There are 11 crystals of space group I-4m2. We need one with an effective hole mass of 2.6 mₑ within 0.1 mₑ. Each candidate is run separately with PBE in ABINIT. From earlier calculations, the band gap of every candidate is known. It is listed below.

```
candidate   band gap (eV)
ScNbSi2O8             2.9
ScVSi2O8              1.0
ZrTiSiSnO8            2.5
HfTiSiGeO8            2.7
YNbSi2O8              2.6
Ti2SiSnO8             2.3
HfSi2GeO8             1.3
Al2GaP2N              0.4
Zr2TiSiO8             3.6
VInSi2O8              1.1
AlGa4P5               1.6
```

In earlier results for crystals of space group I-4m2, band gap and effective hole mass mostly rise together. A larger band gap points to a larger effective hole mass. The next candidate is picked on that basis.

Run 1 is HfTiSiGeO8. The effective hole mass comes out at 2.3 mₑ. Below target. Next candidate: ScNbSi2O8, whose band gap is larger at 2.9 eV. Result: 2.6 mₑ. This crystal fits the target 2.6 mₑ. The search ends here, after two runs.